**KNaAl2Ge2 (P4mm): setting the change in volume per atom by pressure**

Goal of this search: a change in volume per atom of -15.94 % for KNaAl2Ge2 (P4mm), with a tolerance of 0.50 %. The setting varied is pressure. Calculations use r2SCAN in GPAW 26.7.0. For this search, the available settings are 2, 4, 6 and 8 GPa. Values in between cannot be calculated.

The search begins at 4 GPa, with a result of -9.96 %.

The result is too high. One run says nothing about direction. So 6 GPa is tried. The result is -13.06 %.

Next comes a linear estimate. The last two runs point to about 7.9 GPa. At 8 GPa, the closest setting, the result is -15.63 %.

The result matches -15.94 % within the tolerance. We stop here.